Aim: find the biaxial strain in the (100) plane at which SiSn (Cm) has a density of 4.415 g/cm³, within 0.010 g/cm³. Method: PBEsol, run in VASP. Calculations are limited to -2, -1, 0, +1 and +2 %.

Starting at 0 %, the value comes out at 4.556 g/cm³. +2 % is tried next because the value so far is too high and stretching a crystal usually lowers its density. The result is 4.421 g/cm³. This is close enough, and the search ends.